For Fe3CoB4 (Pm), we look for the strain along [001] under uniaxial stress at which the maximum atomic spin moment equals 1.24 μB within 0.01 μB. Each run uses PBE in VASP. The calculations cover only the settings -2, -1, 0, +1 and +2 %.

At 0 %, the starting point, the calculation yields 1.30 μB. Too high a value and only one run leave the direction open. A second calculation at −2 % returns 1.24 μB. This meets the target 1.24 μB within the tolerance and ends the search after two runs.